We next determine the share of Sr replaced by Ba that gives NaSrP (P-62m) a band gap of 1.66 eV, within 0.03 eV, through a series of r2SCAN+SOC calculations in the unnamed code. Runs are available at 0, 33.3, 66.7 and 100 % and at no other settings.

At 100 %, the starting point, the result is 1.26 eV. Because the first run was already at a limit of the range and came out too low, the remaining choices all fall on one side. 66.7 % was next in line and produced 1.45 eV. A straight line through the last two runs reaches the target at about 30 %. The nearest available setting is 33.3 %, which gives 1.65 eV. This meets the target of 1.66 eV within the tolerance, which concludes the search.